We look among 12 films with (10-10) faces that contain aluminium for one with a work function of 3.91 eV, within 0.04 eV. Each candidate is calculated separately with PBEsol in VASP.

The mean nearest-neighbour distance of every candidate is already known from previous calculations. The values are collected here:

```
candidate	crystal structure	film	mean nearest-neighbour distance (Å)
ZrAl2(10-10)	P6_3/mmc	4.6 Å	2.7078
Al5Mo(10-10)	P6_322	8.5 Å	2.6610
AlCu(10-10)	R-3m	4.0 Å	2.4733
Al2NiCu2Sn(10-10)	–	7 Å, Sn at the surface	2.4696
Al2Cu(10-10)	P-3m1	12.3 Å	2.4842
MgAl2AgAu2(10-10)	P-3m1	15.5 Å	2.6470
AlCu2Sn(10-10)	–	7 Å, Al at the surface	2.4748
AlNi(10-10)	R-3m	3.9 Å	2.3762
MgAl(10-10)	R-3m	4.4 Å	2.8239
Al7Pt6Si2(10-10)	–	11 Å, Si at the surface	2.4587
AlIn2P3(10-10)	P-3m1	9.8 Å	2.5057
AlIr2Si2(10-10)	P-3m1	3.6 Å	2.3424
```

Earlier results for films with (10-10) faces that contain aluminium show that those with a larger mean nearest-neighbour distance mostly have a smaller work function. We use this to decide which candidate to try next.

The first calculation, for AlIn2P3(10-10), gives 4.52 eV.

That is too high, so the next candidate has a larger mean nearest-neighbour distance: ZrAl2(10-10), with 2.7078 Å. It gives 3.90 eV.

That makes it the crystal we set out to find.